Which of 13 crystals with the fluorite structure had a bulk modulus of 104.8 GPa, within 10.0 GPa? We calculated one candidate after another with LDA in VASP.

Values of mean nearest-neighbour distance for all candidates were already available from earlier calculations:

| candidate | mean nearest-neighbour distance (Å) |
|---|---|
| SrCl2 | 2.9499 |
| BaH2 | 2.6772 |
| TiO2 | 2.0534 |
| ZrO2 | 2.1792 |
| BaCl2 | 3.1027 |
| RhSn2 | 2.7185 |
| PtSn2 | 2.7802 |
| CoSi2 | 2.2890 |
| LuH2 | 2.1305 |
| LaH2 | 2.4071 |
| YH2 | 2.2147 |
| CeO2 | 2.3222 |
| VO2 | 2.0159 |

The choice was guided by earlier results for crystals with the fluorite structure: a larger mean nearest-neighbour distance mostly went with a lower bulk modulus.

The search began with VO2, at 308.5 GPa.

Too high: the next choice was PtSn2, whose mean nearest-neighbour distance was larger at 2.7802 Å. The result was 114.2 GPa.

This was the crystal being looked for, and the search ended there.